### Screening crystals of space group F-43m for a specified degree of spin polarisation near the Fermi level

Among 11 crystals of space group F-43m, we seek a degree of spin polarisation near the Fermi level of 32.8 %, within 4.0 %. Each trial is one PBEsol calculation in the unnamed code. Start from volume per atom, known for each candidate from earlier calculations.

```
candidate   volume per atom (Å³)
TiNiCuW                    13.37
Ti2TaW                     16.35
Fe2IrSn                    14.12
MnAlFeCo                   11.05
MnCoRuSi                   11.72
BaCaAlRuO6                 11.46
CuAgRhRu                   13.86
NiCu2Pt                    12.18
MnCoIrGe                   12.71
Fe2RuSn                    13.84
MnFePdSi                   12.25
```

Earlier results for crystals of space group F-43m show volume per atom and degree of spin polarisation near the Fermi level mostly moving in opposite directions: a larger volume per atom, a lower degree of spin polarisation near the Fermi level. The next candidate is chosen accordingly.

Candidate 1 is Fe2RuSn, which gives 45.8 %.

To bring the value down, we choose a larger volume per atom. Fe2IrSn has 14.12 Å³ and gives 9.9 %.

This is too low, so a crystal with a smaller volume per atom comes next: CuAgRhRu, with a volume per atom of 13.86 Å³. It gives 24.1 %.

Solution. To reach 32.8 %, the wanted crystal would need a volume per atom between 13.84 Å³ and 13.86 Å³, as follows from the results and the search rule. No untried candidate falls in this interval, and the search closes here. The closest value obtained was 24.1 %, for CuAgRhRu.